Among 13 crystals that contain phosphorus, a crystal with a density of states near the Fermi level of 0.538 states/eV per atom, within 0.020 states/eV per atom, is sought. Each candidate is calculated in turn with PBE+D3(BJ) using VASP 6.6.1.

The mean nearest-neighbour distance of each candidate is known from earlier calculations and is listed below.

```
candidate,structure,mean nearest-neighbour distance (Å)
ZrTiP2Cl2,Pmm2,2.50
Mo2PTe2,R-3m,2.57
WPI,P-6m2,2.62
TaSbP2Cl2,P-6m2,2.67
TaSbP2I2,P-6m2,2.77
Cu3AsP,Pmm2,2.30
IrP4,Immm,2.34
VSbP2I2,P-6m2,2.71
BPTe4,I222,2.32
NbGaP2I2,P2/m,2.56
NbSbP2I2,P-6m2,2.75
Ga2PN,P3m1,2.15
Ga2SbP,R3m,2.44
```

Earlier results for crystals that contain phosphorus show that a larger mean nearest-neighbour distance mostly comes with a higher density of states near the Fermi level. This trend guides the choice of candidates.

Candidate 1 is VSbP2I2, and the result is 0.569 states/eV per atom.

This is above the target, so the next candidate has a smaller mean nearest-neighbour distance: TaSbP2Cl2, with a mean nearest-neighbour distance of 2.67 Å. It gives 0.604 states/eV per atom.

Against the rule of thumb, TaSbP2Cl2 moved the result away from the target. The mean nearest-neighbour distance is therefore not the only factor, and the search goes on. Since the value exceeds the target, a crystal with a smaller mean nearest-neighbour distance is chosen next. This is WPI, at 2.62 Å, which gives 0.550 states/eV per atom.

This crystal therefore meets the criterion, and the search stops after three runs.